**Finding the biaxial strain in the (001) plane that gives MgZnO2 (Pmn2_1) a chosen mean nearest-neighbour distance**

We look for the biaxial strain in the (001) plane at which MgZnO2 (Pmn2_1) has a mean nearest-neighbour distance of 1.985 Å. A result within 0.001 Å of this counts as a match. All runs use PET-OMat-S in UPET 0.3.1. The settings available to us are limited to -0.8, 0, +0.8 and +1.6 %, so the search has to stay within these values.

To start, we run the calculation at 0 %. It gives 1.992 Å.

At this point the result is too high. Here a basic fact helps us: stretching a crystal usually moves its atoms apart. Following it, we choose −0.8 % for the next run and obtain 1.985 Å. Because this is within the tolerance, the search is finished after two runs.